Which biaxial strain in the (110) plane gives Cs3Sb (Fm-3m) the wanted minimum direct gap

Runs with PBE+D3(BJ) in CP2K were used to locate the biaxial strain in the (110) plane at which the minimum direct gap of Cs3Sb (Fm-3m) equals 1.043 eV to within 0.010 eV. Calculations can only be done at 0, +0.8, +1.6 and +2.4 %.

Starting at 0 %, the result is 1.212 eV. The opening run was at the limit of the settings and gave too high a value. All other settings are therefore on the same side, and +0.8 % came next. It returned 1.142 eV. Linearly, the last two runs point to about +1.93 %. The nearest setting is +1.6 %, and the calculation there gives 1.077 eV. The last step helped but did not go far enough. At +2.4 %, further in the same direction, the result is 1.013 eV. Settings +1.6 % and +2.4 % are neighbours, and their results enclose 1.043 eV. Neither is close enough. The nearest result is 1.013 eV, from +2.4 %. Drawing a straight line between the two, the target would be reached near +2.02 %.